# Finding the share of Sb replaced by As that gives InSb (zinc blende) a wanted volume per atom

At which share of Sb replaced by As does InSb (zinc blende) have a volume per atom of 33.2 Å³, within 0.3 Å³? To find out, we run PBE calculations in CP2K 2026.2 at several settings. Here the available settings are 0, 25, 50, 75 and 100 %, and results exist for no others.

At 0 %, the first run gives a value of 36.8 Å³. We started at one end of the available settings, and the value there is too high. Only the settings on the opposite side can help, so the next run uses 25 % and yields 35.1 Å³. The linear estimate from the last two runs is about 53 %, so the next run is at the nearest available setting, 50 %. It gives 33.3 Å³. This is within the tolerance, so the search ends here after three runs.